## Finding the biaxial strain in the (001) plane that gives MgZnO2 (P-4m2) its wanted mean nearest-neighbour distance

Calculations with optB88-vdW in SIESTA 5.4.2 tell us at which biaxial strain in the (001) plane the mean nearest-neighbour distance of MgZnO2 (P-4m2) equals 1.999 Å within 0.001 Å. Only the settings -1.5, -0.75, 0, +0.75 and +1.5 % are available for a run, and the search stays within them.

At 0 %, the first calculation yields 1.993 Å.

So far the value is too low. We know that stretching a crystal usually moves its atoms apart. This points to +1.5 % as the next setting, and it yields 1.998 Å. With this value inside the tolerance, no further run is needed.